At which thickness of a film with (110) faces does the surface energy of ZrN (rock salt) come to 2.44 J/m², within 0.01 J/m²? Calculations with PET-OMat-S in UPET answer this. Keep in mind that calculations are possible at 4.9, 6.5, 8.1 and 9.8 Å only.

Starting at 6.5 Å, the result is 2.31 J/m². At this point the result is too low, but one run cannot show the direction. A second run at 8.1 Å yields 2.27 J/m². The direction has to be reversed, so the next run is at 4.9 Å, which yields 2.44 J/m². The target of 2.44 J/m² is now met within the tolerance, and the search is complete.